Selection by band gap among crystals that contain lead

Among 12 crystals that contain lead, one with a band gap of 2.9 eV, within 0.1 eV, is sought. Candidates are calculated one at a time with HSE06@PBE in GPAW 26.7.0. Before these calculations, each structure was relaxed with rVV10.

The table gives the mean atomic mass, already known, for every candidate.

| candidate | structure | mean atomic mass (u) |
|---|---|---|
| PbBr2 | R-3m | 122.3 |
| Pb2SeS | Pmn2_1 | 131.4 |
| LaNbPb2O6 | Pmm2 | 74.2 |
| ZnPbSe2 | P6_3mc | 107.6 |
| Ge2SnPbSe3S | Cm | 92.5 |
| ZnPbSe2 | P3m1 | 107.6 |
| HfPtPbO4 | I4mm | 92.1 |
| ZnPb2F6 | I4/mmm | 66.0 |
| MgPbSe2 | P3m1 | 97.4 |
| Ge4Sn2Pb2SeS7 | Cm | 77.9 |
| SnPb3O4 | I4mm | 100.5 |
| SnPbO2 | P4mm | 89.5 |

For crystals that contain lead, earlier results link a higher mean atomic mass mostly to a smaller band gap. The search uses this to choose candidates.

Starting with ZnPbSe2 (P6_3mc) gives 1.2 eV.

This is too low, so a crystal with a lower mean atomic mass comes next: Ge4Sn2Pb2SeS7, with 77.9 u. It gives 1.5 eV.

Too low, hence a lower mean atomic mass. ZnPb2F6, at 66.0 u, gives 5.8 eV.

A straight line through the last two results puts the target at a mean atomic mass of about 74.0 u. Of those left, LaNbPb2O6 comes nearest (74.2 u) and gives 2.9 eV.

With the result inside the tolerance of the target, this crystal is the one sought. The search took four runs.